KLaCl4 (R-3m): steering its lattice parameter a with the share of Cl replaced by Br

For KLaCl4 (R-3m), the goal is a lattice parameter a of 5.0666 Å, with a tolerance of 0.0100 Å. The setting to vary is the share of Cl replaced by Br, and each run is a PBE calculation in Quantum ESPRESSO. The available runs cover 0, 25, 50, 75 and 100 % and nothing in between.

At 50 %, the first calculation yields 5.2156 Å. The result lies above the target, and one run cannot tell whether to raise or lower the setting. A second run at 75 % probes this and gives 5.2184 Å.

That step went the wrong way, so the next run lies on the other side, at 25 %. It gives 5.2102 Å. That step went the right way but not far enough, so the next run goes further, to 0 %. It gives 5.0659 Å. The value meets the target of 5.0666 Å within the tolerance. The search is complete after four runs.